Here 12 crystals that contain ruthenium are searched for a density of 9.63 g/cm³, within 0.30 g/cm³, with one candidate at a time calculated by r2SCAN in the unnamed plane-wave code. For every candidate the mean atomic mass is already known, as listed below.

| candidate | mean atomic mass (u) |
|---|---|
| IrRuSiGe (P4mm) | 99 |
| Co3Ru3WMo (Pm) | 95 |
| Ta3GaRu2 (P4/mmm) | 136 |
| Ca2LaRuO6 (R-3) | 42 |
| Al2Ru (Pnma) | 52 |
| Rh3Ru (Cu3Au type) | 102 |
| RhRu3 (P-6m2) | 102 |
| RuGe (CsCl type) | 87 |
| Fe2RuSn (F-43m) | 83 |
| VRuSi (half-Heusler) | 60 |
| NiRu3 (P-6m2) | 90 |
| Ta2AgRu (I4/mmm) | 143 |

Among crystals that contain ruthenium, a higher mean atomic mass has mostly gone with a higher density in earlier results, and this guides the search.

Calculated first, Co3Ru3WMo gives 12.44 g/cm³. Since the result is too high, the next candidate has a lower mean atomic mass. This is VRuSi, at 60 u, and it gives 6.52 g/cm³. On a straight line through the two latest results, the target lies near a mean atomic mass of 78 u. Among the remaining candidates, Fe2RuSn (83 u) is closest and yields 9.63 g/cm³. Since this is within the tolerance of the target value, this crystal is the one that was looked for, found after three runs.